## Matching a required band gap within a set of crystals of three elements

Which of 16 crystals of three elements reaches a band gap of 3.300 eV within 0.200 eV? I address this with HSE06@PBE calculations in GPAW, one candidate after another. Before these calculations, I relaxed the crystal structures with a different method, PBEsol. The following table lists the mean atomic mass of all candidates, which is known beforehand.

| candidate | structure | mean atomic mass (u) |
|---|---|---|
| ZnP2O6 | Cc | 25 |
| SnSiO4 | P2_1/c | 35 |
| B2SbAs | P-4m2 | 55 |
| Mg4ZnO5 | C2/m | 24 |
| Li3NbS4 | P-43m | 30 |
| KHF2 | I4/mcm | 20 |
| CaPdF6 | R-3 | 33 |
| PbSO3 | P2_1/m | 57 |
| ZnAl2Se4 | I-4 | 62 |
| Ga3As2P | Cc | 65 |
| ZnCdF4 | Cmmm | 42 |
| Hf3SnO8 | P3m1 | 65 |
| LuAsO4 | I4_1/amd | 52 |
| Sr2PI | R-3m | 83 |
| AlGaTe3 | Cm | 96 |
| Hf3GeO8 | Pmm2 | 61 |

For crystals of three elements, earlier results indicate that the band gap is mostly smaller where the mean atomic mass is higher. This guides my choice.

I begin with ZnCdF4 and find a band gap of 5.306 eV.

The value lies above the target, so I select ZnAl2Se4, with a higher mean atomic mass of 62 u. I find 3.228 eV.

I therefore take this crystal as the one I was looking for, since its result meets the target within the tolerance. In total I made two runs.